Finding a crystal with a given substitution energy among sodium-doped crystals that contain oxygen

I search 12 sodium-doped crystals that contain oxygen for a substitution energy of 13.5 eV, within 0.5 eV, calculating each candidate in turn with HSE06 in the unnamed plane-wave code. The table gives the change in volume per atom of each candidate, taken from earlier calculations.

\begin{tabular}{lrrr}
\hline
candidate & crystal structure & defect & change in volume (\%) \\
\hline
GeO2 & P4\_2/mnm & Na-doped, cell of 48 atoms & 2.8 \\
RuO2 & P4\_2/mnm & Na-doped, cell of 24 atoms & 2.6 \\
KNbO3 & Amm2 & Na-doped, cell of 30 atoms & -0.8 \\
Li7TaO6 & R3 & Na-doped, cell of 28 atoms & 3.6 \\
Ag3SO4F & P-43m & Na-doped, cell of 36 atoms & -0.7 \\
TiO2 & I4\_1/amd & Na-doped, cell of 54 atoms & 3.3 \\
Ta2O5 & C2/c & Na-doped, cell of 28 atoms & 4.6 \\
SrO2 & Cmcm & Na-doped, cell of 48 atoms & -0.1 \\
ZrO2 & P2\_1/c & Na-doped, cell of 24 atoms & 1.9 \\
Sr6TaO8 & Fm-3m & Na-doped, cell of 30 atoms & -2.2 \\
LiO & P6\_3/mmc & Na-doped, cell of 72 atoms & 1.7 \\
TaNO & C2/m & Na-doped, cell of 48 atoms & 3.7 \\
\hline
\end{tabular}

Among sodium-doped crystals that contain oxygen, a larger change in volume per atom has mostly gone with a higher substitution energy in earlier results, and this guides my choice.

For Na-doped TaNO, the first candidate, the substitution energy comes out as 7.2 eV.

That is too low, so I take a crystal with a larger change in volume per atom next: Na-doped Ta2O5, whose change in volume per atom is 4.6 %. It gives 13.6 eV.

The result lies within the tolerance, so this crystal is the one sought.